Finding a crystal with the right energy above the bulk among sheets that contain oxygen

Here there are 15 sheets that contain oxygen, and the goal is the one whose energy above the bulk comes to 0.57 J/m², within 0.01 J/m². Each candidate is calculated separately with rVV10, using the unnamed plane-wave code. The earlier calculations give us the layer spacing of every candidate, as the table shows:

<table>
<tr><th>candidate</th><th>form</th><th>layer spacing (Å)</th></tr>
<tr><td>SnO</td><td>2 layers</td><td>5.957</td></tr>
<tr><td>FeClO</td><td>2 layers</td><td>7.806</td></tr>
<tr><td>SnPb3O4</td><td>2 layers</td><td>5.105</td></tr>
<tr><td>TiGeO3</td><td>2 layers</td><td>6.393</td></tr>
<tr><td>AuHO2</td><td>3 layers</td><td>3.369</td></tr>
<tr><td>MgH2O2</td><td>4 layers</td><td>4.685</td></tr>
<tr><td>PbO</td><td>3 layers</td><td>5.052</td></tr>
<tr><td>CaCl2O4</td><td>2 layers</td><td>6.168</td></tr>
<tr><td>ZnMoO4</td><td>2 layers</td><td>6.365</td></tr>
<tr><td>CrH2O2</td><td>2 layers</td><td>5.658</td></tr>
<tr><td>Tl2O</td><td>4 layers</td><td>6.367</td></tr>
<tr><td>Sn2O3</td><td>2 layers</td><td>6.494</td></tr>
<tr><td>MnCrAl2Cl4O4</td><td>2 layers</td><td>7.797</td></tr>
<tr><td>SnPb5O6</td><td>2 layers</td><td>5.083</td></tr>
<tr><td>NbBr2O</td><td>2 layers</td><td>6.713</td></tr>
</table>

Among earlier results for sheets that contain oxygen, those with a larger layer spacing mostly have a lower energy above the bulk, so that is what guides the choice here. The first candidate is Sn2O3, with an energy above the bulk of 0.50 J/m². Since that is too low, CaCl2O4, with a smaller layer spacing of 6.168 Å, is next. Result: 0.38 J/m². That went the wrong way: CaCl2O4 takes us further from the target, which shows the layer spacing alone doesn't decide it. We keep going. We're below the target, so we pick MgH2O2, whose layer spacing of 4.685 Å is smaller. That gives 0.57 J/m². So the search stops here, since this crystal is the one we were after, found after three runs.